Finding a crystal with a wanted effective electron mass among crystals that contain gallium

The task is to find which of 8 crystals that contain gallium comes to an effective electron mass of 0.07 mₑ, allowing 0.01 mₑ. The candidates are calculated with PBE+D3(BJ) in Quantum ESPRESSO 7.5, one at a time. For the relaxation of the crystal structures, PBE was used, a different method from the one behind these values.

From previous calculations, the band gap is known for all of the candidates. These values are collected in the table.

| candidate | structure | band gap (eV) |
|---|---|---|
| GaIn3O6 | R3 | 1.158 |
| AlGaCu2S4 | I-4 | 1.014 |
| GaPO4 | P3_121 | 4.450 |
| AlGaIn2O6 | Pm | 1.610 |
| GaInP2 | P3m1 | 0.649 |
| Al2GaN3 | Immm | 2.474 |
| GaAlP2 | P3m1 | 1.577 |
| GaBP2 | R3m | 0.491 |

Previous results for crystals that contain gallium indicate that the effective electron mass is mostly larger where the band gap is larger. This relation guided the search.

GaPO4 is calculated first, with a result of 0.52 mₑ. The result lies above the target, so GaInP2 is tried next, as its band gap is smaller (0.649 eV). It gives 0.07 mₑ. This matches the target of 0.07 mₑ within the tolerance, so the search among the crystals ends here.